## Selecting from crystals of space group Cmmm that contain oxygen by bulk modulus

Which of 8 crystals of space group Cmmm that contain oxygen has a bulk modulus of 186 GPa, to within 4 GPa? Each candidate is calculated in turn with MACE-MPA-0 in MACE. For reference, the table below lists the mean nearest-neighbour distance of every candidate from previous calculations.

| candidate | mean nearest-neighbour distance (Å) |
|---|---|
| SiGeO4 | 1.82 |
| Ru3O8 | 1.90 |
| ScTaO4 | 2.01 |
| TiNb3O8 | 2.01 |
| MnGeO4 | 1.91 |
| CrW2O9 | 1.88 |
| NbTlO4 | 2.05 |
| SiGeS2O2 | 2.04 |

Earlier results for crystals of space group Cmmm that contain oxygen show that those with a larger mean nearest-neighbour distance mostly have a lower bulk modulus, which guides the choice of candidate.

The first candidate is Ru3O8, with a bulk modulus of 230 GPa. This is too high, so a crystal with a larger mean nearest-neighbour distance is tried next: ScTaO4, whose mean nearest-neighbour distance is 2.01 Å. It gives 187 GPa. With this result the crystal sought has been found, and the search ends.